Target: a density of 5.470 g/cm³ for SiSnC2 (P3m1), within 0.006 g/cm³, to be reached by adjusting the strain along [0001] under uniaxial stress. Runs use PET-MAD-S 1.6+D3(BJ) in UPET. Possible settings: -3, -2, -1 and 0 % only.

The first run, at 0 %, gives 5.436 g/cm³. Next run: -2 %, chosen because the value is too low and stretching a crystal usually lowers its density. It gives 5.513 g/cm³. By a straight line through the last two points, the target lies at about -0.9 %. The run at -1 %, the closest setting available, gives 5.474 g/cm³. Target reached within the tolerance after three runs, so no further runs are needed.

Full run list, in order:

```
strain (%)  density (g/cm³)
0                     5.436
-2                    5.513
-1                    5.474
```